Among 10 crystals of two elements, we looked for one with a basal-plane Drude plasma energy of 7.986 eV, within 0.200 eV. The basal-plane Drude plasma energy was calculated with LDA in FLEUR, candidate by candidate. A prior relaxation with PBEsol supplied the crystal structures.

The table shows the Fermi velocity of the candidates, as found in earlier calculations.

| candidate | structure | mean Fermi velocity (×10⁵ m/s) |
|---|---|---|
| MoC | WC type | 5.6 |
| CuPt | R-3m | 7.5 |
| AlCu | WC type | 8.5 |
| WC | WC type | 5.3 |
| TaAl | P4/mmm | 6.1 |
| NbRh | P4/mmm | 6.2 |
| NiW | P4/mmm | 4.3 |
| AgAu | P4/mmm | 12.0 |
| TiAl | P4/mmm | 3.7 |
| ZrH2 | I4/mmm | 4.5 |

We relied on a trend seen in crystals of two elements. Where the Fermi velocity was higher, the basal-plane Drude plasma energy was mostly higher too. The next candidate was picked on that basis.

The first candidate was TiAl. Its basal-plane Drude plasma energy came out as 5.087 eV. This was too low. We picked CuPt, with a higher Fermi velocity of 7.5 ×10⁵ m/s. The result was 7.949 eV. This was the crystal we were looking for. The search stopped.